### LiInO2 (I4_1/amd): mean nearest-neighbour distance as a function of biaxial strain in the (001) plane

Calculations with PBE+D3, performed in SIESTA, were used to establish at which biaxial strain in the (001) plane the mean nearest-neighbour distance of LiInO2 (I4_1/amd) came to 2.1610 Å within a tolerance of 0.0030 Å. No settings other than -3.6, -2.4, -1.2 and 0 % could be used for the runs.

A first calculation was carried out at 0 % and gave 2.2008 Å. The current value was too high, and because stretching a crystal usually moves its atoms apart, the search turned to the side this implied. At -1.2 % the result was 2.1840 Å. Drawing a straight line through the two most recent results gave an estimate of about -2.8 %. At -2.4 %, the nearest setting available, the value was 2.1605 Å. This met the target of 2.1610 Å within the tolerance, and no further runs were made.